# Search among crystals of space group I4/mmm for a given maximum zone-centre phonon frequency without LO shift

Target: a maximum zone-centre phonon frequency without LO shift of 154.13 cm⁻¹, within 20.00 cm⁻¹, among 16 crystals of space group I4/mmm. Each candidate is calculated in turn with MACE-MPA-0 in MACE. Each candidate's mean atomic mass is known from the start. The values are as follows.

```
candidate   mean atomic mass (u)
Cu3Pd                      74.26
Co8Pt                      74.06
Sc2GaInN4                  41.31
HfTa2O6                    70.71
SmMn2Si2                   63.28
Nb3Au4                    152.37
Zr3CN2                     52.28
MnCo5Ni2                   58.37
Ti3Nb2N5                   39.94
Au3Pd                     174.33
Na5Sr2As3                  51.50
NiCu2Pt                    95.22
Ga2InC2                    55.66
Sc4Sb2O                    62.76
Co2Ni3Si10                 38.32
Ba2La2CuO6                 64.73
```

The choice was guided by earlier results for crystals of space group I4/mmm: where the mean atomic mass is higher, the maximum zone-centre phonon frequency without LO shift is mostly lower.

The first candidate is Zr3CN2, with a maximum zone-centre phonon frequency without LO shift of 518.08 cm⁻¹. The value lies above the target. A higher mean atomic mass is therefore sought, and Nb3Au4, at 152.37 u, gives 161.26 cm⁻¹. The target of 154.13 cm⁻¹ is met by this crystal. The search is complete after two runs.